Calculations with PET-OMAD-S in UPET 0.3.1 were used to determine the pressure at which the lattice parameter c of SnPbBi2O6 (R32) reaches 15.021 Å, within 0.060 Å. No settings other than 0, 2.5, 5 and 7.5 GPa were considered in the calculations.

A first run is made at 0 GPa. It gives 15.493 Å. The next run used 5 GPa, which gave 14.629 Å. This setting was chosen on the side indicated by physics, since pressure usually shortens the lattice parameters and the preceding value was too high.

A linear estimate through the last two results gives about 2.7 GPa. The closest available setting, 2.5 GPa, is used next and yields 15.022 Å. The deviation from the target is within the tolerance. The search was therefore closed.